Target: refractive index at 193 nm of 1.368 (tolerance 0.050). Candidates: 14 crystals of four elements. Method: r2SCAN, VASP, one candidate per run. Earlier calculations give the following minimum direct gap for each candidate.

| candidate | minimum direct gap (eV) |
|---|---|
| CaMg2SbN (P4/mmm) | 0.46 |
| CaTa2Bi2O9 (I4/mmm) | 3.15 |
| BaSrP2O6 (Cm) | 1.09 |
| CuSiPS (R3m) | 1.20 |
| TaInSn2O6 (Fm-3m) | 2.30 |
| AlGaTeS2 (Pmm2) | 2.73 |
| CuBSeS (P-4) | 1.84 |
| Li2AlGaSe4 (I-4) | 3.15 |
| La2AlInO6 (R-3) | 5.04 |
| ZnBeSi2As4 (I-42m) | 0.97 |
| K2TaNbO6 (R3m) | 2.57 |
| Sr2ZrSnO6 (P4/mmm) | 3.75 |
| LaYAl2O6 (P-3m1) | 4.40 |
| TaNbIn2O8 (P2) | 4.06 |

Among crystals of four elements, a larger minimum direct gap has mostly gone with a higher refractive index at 193 nm in earlier results, and the search uses this.

The search starts with CaTa2Bi2O9, which gives 2.251. The value is too high. CaMg2SbN, whose minimum direct gap is smaller at 0.46 eV, is calculated next and gives 1.417. The result matches 1.368, so this crystal is the one sought. The search ends after two runs.